Among 9 crystals of space group I-42m, we searched for one with a volume per atom of 22.31 Å³ to within 0.70 Å³. Each candidate was calculated in turn with LDA as implemented in CP2K 2026.2.

For all candidates, the mean atomic mass is known in advance, as listed below.

| candidate | mean atomic mass (u) |
|---|---|
| LaYSc2O6 | 41.4 |
| AlGaIn2Sb4 | 101.7 |
| LaSn2O6 | 52.5 |
| Rb2HgSnTe4 | 125.1 |
| AlIn3S4 | 62.5 |
| Cs2GaInSe4 | 95.8 |
| Rb2GaInSe4 | 83.9 |
| K2GaInSe4 | 72.3 |
| Al2SnPbO6 | 47.6 |

For crystals of space group I-42m, earlier results indicate that the volume per atom is mostly larger where the mean atomic mass is higher. The choice of candidates follows this trend.

We started with K2GaInSe4, which gave 25.39 Å³.

With the result above the target, we turned to LaSn2O6, whose mean atomic mass of 52.5 u is lower. It yielded 13.85 Å³.

From the last two results, a linear estimate puts the target at a mean atomic mass of roughly 67.0 u. Among those left, AlIn3S4 is nearest with 62.5 u. It yielded 22.46 Å³.

It is therefore the crystal that was looked for. The search required three runs.